Which pressure yields the wanted mean nearest-neighbour distance in KAgIBr (R3m)

The goal is the pressure at which KAgIBr (R3m) has a mean nearest-neighbour distance of 3.0611 Å, to within 0.0020 Å. Each run uses PBE in VASP 6.6.1. Only 0, 0.5, 1 and 1.5 GPa are open to calculation.

Start at 0 GPa. This gives 3.0950 Å.

So far the result is too high. We know that pressure usually brings the atoms closer together. That points to 1 GPa, which gives 3.0610 Å.

This meets the target, 3.0611 Å, within the tolerance. The search took two runs.